# Search of crystals that contain mercury by formation energy

Among 12 crystals that contain mercury, which one has a formation energy of -0.547 eV/atom, within 0.020 eV/atom? Calculations with PBEsol in VASP check one candidate at a time.

For every candidate, the mean atomic mass is already available:

| candidate | structure | mean atomic mass (u) |
|---|---|---|
| Hg7Pd | Pmm2 | 188.82 |
| CdHg2S3 | Cm | 101.63 |
| HgPb5Se2S4 | P-6m2 | 126.90 |
| TiHg4GeSe8 | C2 | 111.04 |
| ZnHgSe2 | P6_3mc | 105.98 |
| La2Hg | P6_3/mmc | 159.47 |
| Zn3Hg2Se4S | R3m | 94.53 |
| Hg6TeSe3S2 | Pm | 136.01 |
| Hg3Sb2 | Pn-3m | 169.06 |
| ZnHgTeSe | P2 | 118.14 |
| Mn3HgTe2S2 | P3m1 | 85.59 |
| Zn3Hg2SeS4 | I-4m2 | 80.45 |

Among crystals that contain mercury, earlier results link mean atomic mass and formation energy. A higher mean atomic mass mostly means a higher formation energy. We pick candidates on that basis. First candidate: CdHg2S3. Result: -0.321 eV/atom. The value is too high. A lower mean atomic mass should help, so we try Zn3Hg2SeS4 (80.45 u). It gives -0.534 eV/atom. The result meets -0.547 eV/atom. This is the crystal we sought, found after two runs.